Using PBE+D4 in CP2K, candidates from 8 crystals of space group I-4 are calculated in turn to find a density of 5.79 g/cm³, within 0.08 g/cm³. Each candidate is listed with its mean atomic mass, which is already known.

| candidate | mean atomic mass (u) |
|---|---|
| In2CdTe4 | 122 |
| Tl2CdTe4 | 147 |
| Li2CdSiSe4 | 59 |
| NaAg2PS4 | 50 |
| ZnIn2Se4 | 87 |
| Al4As2PN | 38 |
| Ga4As2PN | 59 |
| Ga2CdTe4 | 109 |

For crystals of space group I-4, earlier calculations found a higher density mostly where the mean atomic mass is higher. The next candidate is picked on that basis.

Starting with Ga4As2PN: 5.23 g/cm³. To raise the result, the next crystal has a higher mean atomic mass: ZnIn2Se4, at 87 u. Its calculation gives 5.40 g/cm³. Since the value is too low, Ga2CdTe4 is tried next for its higher mean atomic mass of 109 u. It gives 5.71 g/cm³. Found after three runs: this crystal is within the tolerance of the target value.